This search runs through 13 crystals of space group C2, one MACE-MPA-0 calculation in MACE at a time, until a transverse speed of sound of 0.874 km/s, within 0.100 km/s, turns up.

From earlier calculations, the mean nearest-neighbour distance of each candidate is known. The values are as follows.

```
candidate       mean nearest-neighbour distance (Å)
In3AgAu                                        2.88
Y2TaNbO8                                       1.98
Li4VSbO6                                       2.06
Mg2Zn3CdO6                                     2.01
CdSi2SnO7                                      1.73
LuYTa2O8                                       1.97
Mg2Ge2AsP3                                     2.41
CuAuSn6Bi2                                     2.84
GaWP                                           2.48
Al2GaIn3Sb4As2                                 2.78
Ti5NbC2N2                                      2.10
ZrSi2GeO8                                      1.67
Ga3In2As5                                      2.53
```

The search draws on a trend in earlier results for crystals of space group C2. Those with a larger mean nearest-neighbour distance mostly show a lower transverse speed of sound.

1. For Mg2Ge2AsP3, the first candidate, the calculation returns 2.652 km/s.
2. To bring the value down, we try CuAuSn6Bi2, with a mean nearest-neighbour distance of 2.84 Å, which is larger. It returns 0.938 km/s.

The result meets the target of 0.874 km/s, so this crystal is the answer.